Question: which of these 12 crystals that contain tellurium reaches a band gap of 1.64 eV, within 0.06 eV? We answer it with PBE in FLEUR, one candidate per run. Structure relaxation was a separate step. It used another method, PBEsol.

The table below lists the known mean atomic mass of each candidate.

| candidate | mean atomic mass (u) |
|---|---|
| MnCdTe2 (Cm) | 105.64 |
| Zn4Te3Se (P-4m2) | 90.41 |
| SnPbTeS (R3m) | 121.39 |
| CdHg3Te3Se (P4/mmm) | 146.99 |
| Zn3CdTe4 (P-43m) | 102.37 |
| In2TeS (R-3m) | 97.32 |
| SrCaTe2 (P4/mmm) | 95.72 |
| CrNiTe2 (P-3m1) | 91.47 |
| Mg4TeSeS2 (P3m1) | 45.99 |
| Pb5Te2S3 (R-3m) | 138.74 |
| HgTe (P3_121) | 164.09 |
| KAlTe2 (I4/mcm) | 80.32 |

For crystals that contain tellurium, earlier results show that a higher mean atomic mass mostly goes with a smaller band gap. We use this to pick the next candidate.

1. First we calculate Zn4Te3Se. Its band gap is 1.16 eV.
2. This falls short. We try KAlTe2, with a lower mean atomic mass of 80.32 u. It gives 1.66 eV.

This is the crystal we were looking for.